Among 10 crystals of four elements, a crystal with a Fermi velocity of 2.781 ×10⁵ m/s, within 0.050 ×10⁵ m/s, is sought. Candidates are calculated one after the other with LAK in VASP 6.6.1. All calculations were performed on structures previously relaxed with r2SCAN.

The mean atomic mass of each candidate is already known and is listed below.

```
candidate,mean atomic mass (u)
NbGeSnC (P3m1),74.1
ZrSiSnC (Pmm2),62.5
CoNiSiGe (Pmm2),54.6
ScTaZnPt (P4mm),121.6
CuPdSnBi (P3m1),124.4
TaMoSiC (R3m),79.2
TaWSiC (R3m),101.2
HfMoSiC (R3m),78.6
TiRuCN (R3m),43.7
LuTaZnPt (P4mm),154.1
```

The selection is guided by a trend seen in earlier results for crystals of four elements: where the mean atomic mass is higher, the Fermi velocity is mostly higher as well. A first calculation was made for ScTaZnPt, giving 4.208 ×10⁵ m/s. The last result lies above the target, which points to a crystal with a lower mean atomic mass. TaWSiC, at 101.2 u, produces 4.462 ×10⁵ m/s. With TaWSiC, the result moved in the wrong direction, contrary to the rule of thumb. The mean atomic mass alone is evidently not decisive, and the search was carried on. Since the result was too high, NbGeSnC was chosen next for its lower mean atomic mass of 74.1 u. A value of 3.982 ×10⁵ m/s was obtained. That is too high, so the next candidate should have a lower mean atomic mass: CoNiSiGe, with a mean atomic mass of 54.6 u. It gives 3.127 ×10⁵ m/s. Drawing a straight line through the last two results gives a mean atomic mass of about 46.7 u for the target. Among those left, TiRuCN (43.7 u) is nearest, and it yielded 2.773 ×10⁵ m/s. The target of 2.781 ×10⁵ m/s is met by this crystal, so the search is ended here.